Which of 14 crystals that contain barium comes to an effective hole mass of 1.84 mₑ, within 0.09 mₑ? Calculations with GLLB-SC in GPAW, made one candidate at a time, answer this. Before these calculations, I relaxed the crystal structures with PBE.

For each candidate, the band gap was already available from earlier calculations. These values are as follows.

| candidate | band gap (eV) |
|---|---|
| BaAg2SnS4 (I222) | 1.451 |
| BaSrMg4P4 (P-3m1) | 2.555 |
| BaSrMg4As4 (P-3m1) | 2.385 |
| Ba2MgB6O12 (R-3) | 9.032 |
| BaSbCl (Cc) | 0.722 |
| Ba2MgF6 (P-3m1) | 10.646 |
| BaTiO3 (R3m) | 4.647 |
| BaTiH2Se2 (Pmm2) | 1.174 |
| BaPI (Cc) | 1.073 |
| BaPSe3 (P2_1/c) | 3.719 |
| BaCd2P2 (P-3m1) | 1.358 |
| BaSrMg4Sb4 (P-3m1) | 1.913 |
| BaClF (P4/nmm) | 9.567 |
| Cs2BaPbCl6 (P4/mmm) | 4.751 |

The choice was guided by earlier results for crystals that contain barium, in which a larger band gap mostly came with a larger effective hole mass. A first calculation for Ba2MgF6 gave 2.43 mₑ. This is too high, so I turned to a crystal with a smaller band gap: BaClF, whose band gap is 9.567 eV. It gave 1.80 mₑ. This crystal is the one that was sought, and the search ended after two runs.